Which of the crystals with the rock-salt structure has the wanted elastic constant C12

We searched 12 crystals with the rock-salt structure for one with an elastic constant C12 of 55 GPa, within 4 GPa, computing the elastic constant C12 of each candidate in turn with SevenNet-l3i5 in SevenNet. From earlier calculations, the candidates have the following values of volume per atom.

```json
[
  {"candidate": "GdBi", "volume per atom (Å³)": 32.88},
  {"candidate": "LuS", "volume per atom (Å³)": 19.49},
  {"candidate": "MnS", "volume per atom (Å³)": 16.78},
  {"candidate": "LaS", "volume per atom (Å³)": 25.40},
  {"candidate": "HfC", "volume per atom (Å³)": 12.57},
  {"candidate": "GdAs", "volume per atom (Å³)": 25.57},
  {"candidate": "InC", "volume per atom (Å³)": 14.19},
  {"candidate": "SrS", "volume per atom (Å³)": 27.86},
  {"candidate": "TmN", "volume per atom (Å³)": 13.92},
  {"candidate": "CdSe", "volume per atom (Å³)": 23.76},
  {"candidate": "NbN", "volume per atom (Å³)": 11.04},
  {"candidate": "ZrAs", "volume per atom (Å³)": 20.58}
]
```

In earlier results for crystals with the rock-salt structure, the elastic constant C12 was mostly lower where the volume per atom was larger. The search uses this as a guide. For InC, the first candidate, the elastic constant C12 is 124 GPa. This is too high, so we turned to a crystal with a larger volume per atom: CdSe, whose volume per atom is 23.76 Å³, gives 46 GPa. A straight line through the last two results puts the target at a volume per atom of about 22.66 Å³. Of the remaining candidates, ZrAs (20.58 Å³) comes nearest, and it gives 56 GPa. The target, 55 GPa, is thus matched within the tolerance, and the search ends with this crystal after three runs.